Question: which of 9 crystals of space group C2 has a band gap of 4.880 eV, within 0.200 eV? Method: G0W0@PBEsol in VASP 6.6.1, one candidate per run. The crystal structures had been relaxed with PBE before these calculations.

Known values of mean atomic mass for the candidates:

\begin{tabular}{lr}
\hline
candidate & mean atomic mass (u) \\
\hline
LiScBi2O7 & 53 \\
CdSi2SnO7 & 36 \\
Si2CO6 & 18 \\
CdSi2PbO7 & 44 \\
TiGe2O6 & 32 \\
Si2SnO6 & 30 \\
HfSi2O6 & 37 \\
LiScAs2O7 & 29 \\
TiSi2O6 & 22 \\
\hline
\end{tabular}

Within crystals of space group C2, the band gap is mostly smaller where the mean atomic mass is higher. Earlier results show this trend. It guides which candidate comes next.

The first candidate is HfSi2O6. Its band gap comes out at 7.400 eV. This is too high. A crystal with a higher mean atomic mass is next: LiScBi2O7, with 53 u. It gives 1.570 eV. By a straight line through the last two results, the target lies at a mean atomic mass of about 44 u. Among those not yet calculated, CdSi2PbO7 is closest, with 44 u. Its result is 2.303 eV. This search ends with no crystal found. It used three runs. The wanted mean atomic mass is expected between 37 u and 44 u, based on the results and the search rule. The candidates not yet computed all fall outside that range. The best result is 7.400 eV, obtained for HfSi2O6.